Among 10 crystals that contain cadmium, we look for one with a formation energy of −1.527 eV/atom within 0.050 eV/atom. The formation energy is calculated for one candidate at a time with MACE-MPA-0 in MACE. For all candidates, the mean atomic mass is known in advance, as listed below.

\begin{tabular}{lrr}
\hline
candidate & structure & mean atomic mass (u) \\
\hline
ZnBe10CdO12 & P1 & 19 \\
Zn3CdSe4 & Amm2 & 78 \\
Al2CdSe4 & spinel & 69 \\
Zn2Cd3Te5 & Imm2 & 111 \\
ZnBeCdS3 & P3m1 & 47 \\
Cd4Te2SeS & P3m1 & 102 \\
MgZn2Cd3O6 & P3m1 & 49 \\
Zn3CdO4 & P4/mmm & 47 \\
Al2Cd3O6 & R3m & 44 \\
CdSiH2O4 & Pm & 26 \\
\hline
\end{tabular}

Among crystals that contain cadmium, a higher mean atomic mass mostly goes with a higher formation energy. This is known from earlier results. We use it to choose the next candidate. Candidate 1 is Zn2Cd3Te5. Its formation energy is −0.485 eV/atom. The value lies above the target. The next choice is Al2CdSe4, with a lower mean atomic mass of 69 u. It gives −0.775 eV/atom. Since the value is too high, Al2Cd3O6 is taken next for its lower mean atomic mass of 44 u. The result is −1.870 eV/atom. A linear estimate gives a mean atomic mass of about 52 u. Among the remaining candidates, MgZn2Cd3O6 comes closest at 49 u. It gives −1.513 eV/atom. This crystal meets the target within the tolerance. The search is complete.